The question considered here is which of 12 crystals that contain oxygen has a band gap of 7.264 eV, within 0.100 eV. The band gap is calculated for one candidate at a time with HSE06@PBE in GPAW. Before these calculations, the structures were relaxed with a different method, PBE. The following table gives the mean atomic mass of every candidate, which is available beforehand:

```
candidate  structure  mean atomic mass (u)
KClO3           Pnma                 24.51
CaZrAl2O6        R32                 28.13
GaInO3            Cm                 46.51
AlAsO4           I-4                 27.65
Ba2H3NO6       P-62m                 32.31
LuYGa2O6      P4/mmm                 49.93
CsNa2BO3        Pmmn                 33.96
MgSnO2        P2_1/m                 43.75
GeSn3O8           P3                 46.40
MgPdO2          Pmna                 40.68
LaTaO4         P-4m2                 63.98
Li2HfMoO6         C2                 38.43
```

The selection is guided by a trend found earlier for crystals that contain oxygen: those with a higher mean atomic mass tend to have a smaller band gap.

For LaTaO4, the first candidate, the calculation yields 3.913 eV. The value lies below the target. The search therefore turns to Li2HfMoO6, whose mean atomic mass of 38.43 u is lower, and obtains 4.510 eV. Since the value is too low, KClO3 is calculated next, its mean atomic mass (24.51 u) being lower. The result is 7.247 eV. This crystal therefore meets the requirement, and the search ends.